At which biaxial strain in the (10-10) plane does the minimum direct gap of ScInS2 (P6_3/mmc) reach 1.235 eV, within 0.010 eV? To answer this I ran calculations with PBEsol in SIESTA. Before these calculations, the structures were relaxed with HSE06. Please keep in mind that the runs are restricted to -1, -0.5, 0, +0.5 and +1 %.

At 0 %, the first calculation gave 1.375 eV.

The result is too high, but a single run cannot indicate the direction. A second run at +1 % gave 1.432 eV.

This step went in the wrong direction, so I tried −0.5 % on the other side. The result was 1.307 eV.

A linear estimate from the last two runs places the target at about −1.36 %. I ran the nearest available setting, −1 %, and obtained 1.236 eV.

As this is within the tolerance, no further runs were needed. The search took four runs in total.